Target: a minimum direct gap of 1.379 eV (tolerance 0.004 eV) for TiSiC2 (R3m), adjusted through the biaxial strain in the (0001) plane. Method: PBE, GPAW 26.7.0. All crystal structures were relaxed beforehand with PBEsol. The computed settings are restricted to -1.5, -0.75, 0, +0.75 and +1.5 %.

At 0 %, the first calculation yields 1.403 eV. Since the result exceeds the target and one run does not indicate the direction, a second calculation was made at -1.5 %. It yields 1.361 eV. A linear estimate based on the last two runs gives about -0.86 %. Of the available settings, -0.75 % is closest. It yields 1.381 eV. This value lies within the tolerance of the target, and the search stops here.